Among 13 crystals of space group C222_1, one with a maximum zone-centre phonon frequency without LO shift of 1244 cm⁻¹ ± 30 cm⁻¹ is to be found. PBEsol calculations in the unnamed code are made for one candidate at a time. Already available for all candidates is the mean atomic mass, as listed below.

| candidate | mean atomic mass (u) |
|---|---|
| SnO2 | 50.24 |
| SnSe2 | 92.22 |
| NaLiGa2Se4 | 60.66 |
| NaLiIn2Se4 | 71.93 |
| SiGeO4 | 27.45 |
| SiS2 | 30.74 |
| GeSe2 | 76.86 |
| AlGa2AsN2 | 44.89 |
| SiSe2 | 62.01 |
| NaLiAl2O4 | 18.49 |
| SnSiO4 | 35.13 |
| AlGa2AsP2 | 50.55 |
| SiO2 | 20.03 |

For crystals of space group C222_1, earlier results indicate that the maximum zone-centre phonon frequency without LO shift is mostly lower when the mean atomic mass is higher. This trend was applied when selecting candidates.

First, SnSiO4 is tried, giving 1035 cm⁻¹.

Since the value is too low, a lower mean atomic mass is looked for. SiO2 (20.03 u) is chosen and gives 1234 cm⁻¹.

The search is complete at this point. The crystal sought is this one, found after two runs.